We calculate the elastic constant C33 of 15 crystals of three elements with HSE06 in VASP 6.6.1, one candidate at a time, until one comes within 10.00 GPa of 166.31 GPa. The table below lists the volume per atom of each candidate, taken from earlier calculations.

| candidate | structure | volume per atom (Å³) |
|---|---|---|
| ScCuS2 | R-3m | 22.0 |
| B2AsP | P-4m2 | 12.5 |
| MgCdTe2 | P-4m2 | 34.5 |
| AgGaS2 | P3m1 | 18.9 |
| YBiO3 | P-3m1 | 14.3 |
| Cd2TeS | I-42d | 30.0 |
| CdSiAs2 | I-42d | 23.9 |
| CuScO2 | R-3m | 12.9 |
| NaBeBi | P6_3/mmc | 24.7 |
| CsZnAs | P-6m2 | 31.0 |
| MgSiP2 | I-42d | 20.7 |
| Cd2SeS | I-42d | 27.2 |
| GaAgSe2 | I-42d | 25.1 |
| MgCdS2 | P-4m2 | 24.0 |
| LaAlO3 | R-3c | 10.8 |

In earlier results for crystals of three elements, the elastic constant C33 was mostly lower where the volume per atom was larger. We use that to pick the next candidate.

The first candidate is MgSiP2, and its elastic constant C33 comes out at 89.90 GPa. Too low, so we pick a candidate with a smaller volume per atom. YBiO3 has 14.3 Å³ and gives 171.95 GPa. This is the crystal we were looking for, and the search ends here.